## Screening crystals of space group P4/mmm for a target density

We search 15 crystals of space group P4/mmm for a crystal whose density is 7.3 g/cm³ to within 0.2 g/cm³. Each candidate is calculated separately with PBE, using VASP. For all candidates, the mean atomic mass is known in advance:

| candidate | mean atomic mass (u) |
|---|---|
| Ge2SnP2 | 65 |
| Sc2As3Se3 | 69 |
| KRuB | 50 |
| SrAlO | 44 |
| PbSe2 | 122 |
| LuGaP2 | 77 |
| Al2W2O | 88 |
| Sb5O | 104 |
| Dy2H | 109 |
| ZnSe | 72 |
| HfTi2Ge3 | 82 |
| TaRu5 | 114 |
| GeSn3P | 92 |
| SrTlB6 | 45 |
| Cu3O | 52 |

Among crystals of space group P4/mmm, a higher mean atomic mass has mostly gone with a higher density in earlier results. This guides which candidate to try next.

First, Ge2SnP2 is calculated, with a result of 4.6 g/cm³. The result is too low. Going to a higher mean atomic mass leads us to Al2W2O (mean atomic mass 88 u), with a result of 7.3 g/cm³. That is within the tolerance, so the search ends with this crystal.